Which of 15 crystals of three elements has a band gap of 0.64 eV, within 0.10 eV, is determined with EV93 in VASP, the band gap being calculated for one candidate at a time. All calculations were performed on structures relaxed with HSE06.

Known values of the mean atomic mass are given for all candidates in the following table.

```
candidate         structure  mean atomic mass (u)
GaBiO3                 Pcca                 65.34
Zn2HgS3                  P1                 71.25
CaSiO3     cubic perovskite                 23.23
Cu2SiS3              Cmc2_1                 41.89
AlAgS2                I-42d                 49.74
SnSiO4               P6_3mc                 35.13
VCuO3                   R-3                 32.50
NbGaO4                 P2/c                 37.77
AgGaS2                I-42d                 60.43
GaCuSe2               I-42d                 72.80
Sc2TeS2                Immm                 56.33
CaCu2S2               P-3m1                 46.26
Zn2HgTe3                 P1                119.02
Zn2HgSe3                 P1                 94.71
SiSn3O8                P3m1                 42.68
```

The choice is guided by earlier results for crystals of three elements, in which those with a higher mean atomic mass mostly have a smaller band gap. As the first candidate, CaSiO3 is calculated, and its band gap comes out as 4.18 eV. The result exceeds the target, and a candidate with a higher mean atomic mass is therefore chosen, namely Zn2HgSe3 (94.71 u). It yields 0.62 eV. This crystal matches the target of 0.64 eV, and the search is stopped.